The question is which pressure gives Co3NiSi8 (Cmmm) a density of 5.341 g/cm³, within 0.020 g/cm³. Runs at several settings with PBE in VASP answer it. For reference, the available settings are 0, 4, 8 and 16 GPa, and no others.

Starting at 0 GPa, the calculation gives 4.939 g/cm³. The current value is too low. From physics, pressure raises the density, so the search steps to 8 GPa. This gives 5.149 g/cm³. The last two points define a straight line that meets the target at about 15.3 GPa. At 16 GPa, the closest available setting, the value is 5.334 g/cm³. After three runs, the answer is 16 GPa, where the value is 5.334 g/cm³, in agreement with the target of 5.341 g/cm³.